## Selection of a crystal with a given effective electron mass from crystals that contain cadmium

This search determines which of 11 crystals that contain cadmium reaches an effective electron mass of 0.173 mₑ within 0.010 mₑ. The effective electron mass is obtained with PBEsol in VASP, for one candidate per run. The minimum direct gap of each candidate, known from earlier calculations, is listed below.

```
candidate            minimum direct gap (eV)
Zn3Cd3SeS5 (Cm)                          1.2
Sr2CdWO6 (Fm-3m)                         3.1
Cd4Pb2Te3Se3 (P3m1)                      0.4
Li2CdGeO4 (C2/m)                         2.2
Mg2ZnCdO4 (P-4m2)                        1.3
ZnCd3Se4 (Cm)                            0.6
ZnCdGePbO6 (R3)                          0.6
NaCdCO3F (P-6m2)                         2.1
ZnBeCd2Se4 (Pmm2)                        1.1
MgCd2S3 (Pmn2_1)                         1.5
MgCd3Se3S (R3m)                          0.8
```

For crystals that contain cadmium, earlier results indicate that minimum direct gap and effective electron mass mostly rise together: a larger minimum direct gap goes with a larger effective electron mass. This relation is used to select candidates.

Candidate 1: NaCdCO3F. Calculated effective electron mass: 0.425 mₑ. To lower the result, MgCd2S3 is chosen, whose minimum direct gap is smaller (1.5 eV). Its value is 0.174 mₑ. The value lies within the tolerance around the target of 0.173 mₑ, so this crystal is the one sought.